**Which strain along [11-20] under uniaxial stress gives AlN (wurtzite) the wanted minimum direct gap**

Question: which strain along [11-20] under uniaxial stress brings the minimum direct gap of AlN (wurtzite) to 4.04 eV, within 0.01 eV? Method: PBEsol in VASP. No setting other than 0, +1, +2 and +3 % is open for a run.

First run: 4.11 eV at 0 %. The first run sat at the edge of the available settings. It came out too high. Settings on only one side are left to try. The run with +2 % gives 3.97 eV. The last two points, joined by a straight line, meet the target at about +1.0 %. The closest setting on offer is +1 %. There the value is 4.04 eV. The search ends here, after three runs. The result is within the tolerance.